At which biaxial strain in the (001) plane does the minimum optical phonon frequency of MgF2 (rutile) come to 102.2 cm⁻¹, within 1.0 cm⁻¹? We answer this with calculations using PBE in Quantum ESPRESSO 7.5. Runs are possible only at -1.6, -0.8, 0, +0.8 and +1.6 %, and the search therefore stays within this set.

At +0.8 %, the first calculation yields 97.2 cm⁻¹. We are below the target and do not yet know the direction, so we probe −0.8 %. The result is 87.1 cm⁻¹.

The last two runs define a line that meets the target at roughly +1.59 %. We take the nearest setting, +1.6 %, and get 101.5 cm⁻¹. The value falls within the tolerance. We stop the search.